## Finding the right share of Cd replaced by Mg for the lattice parameter c of Cd6Te5Se (P31m)

To find the share of Cd replaced by Mg at which Cd6Te5Se (P31m) has a lattice parameter c of 7.44 Å (within 0.01 Å), I did a series of PBE runs with VASP. The calculations can only be run at 0, 16.7, 50, 83.3 and 100 %.

The first run, at 16.7 %, gave 7.56 Å. Too high, then, though from one point there's no telling which way to go. I therefore did a second run at 83.3 %, which came out at 7.43 Å. That falls within the tolerance, so no further runs were needed.